**A screen of crystals of space group C2/m for a target formation energy**

This entry searches 9 crystals of space group C2/m for a formation energy of -1.1503 eV/atom. A deviation of 0.0900 eV/atom is accepted. Each candidate is calculated in turn with PBE in VASP 6.6.1. The table below lists one value per candidate. That value is the mean nearest-neighbour distance, taken from earlier calculations.

| candidate | mean nearest-neighbour distance (Å) |
|---|---|
| NaIn | 3.195 |
| NaTi2BiO6 | 1.953 |
| YScBN3 | 1.808 |
| ScFeAu2O4 | 2.064 |
| MgCdSe2O8 | 1.751 |
| Hg4SeS3 | 2.766 |
| HfTa2W4N7 | 2.153 |
| YAlO3 | 1.978 |
| Na2CO3 | 1.692 |

For crystals of space group C2/m, the mean nearest-neighbour distance and the formation energy tend to rise together. A larger mean nearest-neighbour distance usually means a higher formation energy. The search uses this pattern. Candidate one is Hg4SeS3. The calculated value is 0.0339 eV/atom. The target is lower. Hence HfTa2W4N7 is tried, whose mean nearest-neighbour distance is smaller at 2.153 Å. Its value is -0.5149 eV/atom. This is above the target. The next candidate should have a smaller mean nearest-neighbour distance. The choice is YScBN3 (1.808 Å), which gives -1.2022 eV/atom. This crystal meets the target of -1.1503 eV/atom. The search ends here.